## Adjustment of biaxial strain in the (10-10) plane to reach a chosen mean nearest-neighbour distance for Ag5Sn (R32)

For Ag5Sn (R32), the biaxial strain in the (10-10) plane is sought at which the mean nearest-neighbour distance comes to 2.874 Å, with a tolerance of 0.004 Å. Each run uses PET-OMAD-S as implemented in UPET. The available runs are restricted to the settings 0, +1.2, +2.4 and +3.6 %.

The initial run is made at 0 % and gives 2.900 Å. Because the initial run was made at the extreme setting and its value was too high, the search could continue in one direction only. At +1.2 % the value is 2.876 Å. This meets the target within the tolerance, and the search is concluded.